At which biaxial strain in the (001) plane does the band gap of Si2GeSnO8 (Pm) come to 2.6 eV, within 0.1 eV? This was determined from PBEsol calculations in GPAW. The available settings are limited to -2, -1, 0, +1 and +2 %.

The first run, at 0 %, gives 2.3 eV.

Too low a value is obtained. To find the direction, a further run was made at -2 %, with a result of 2.6 eV.

The target of 2.6 eV is thus met within tolerance, and the search stops here.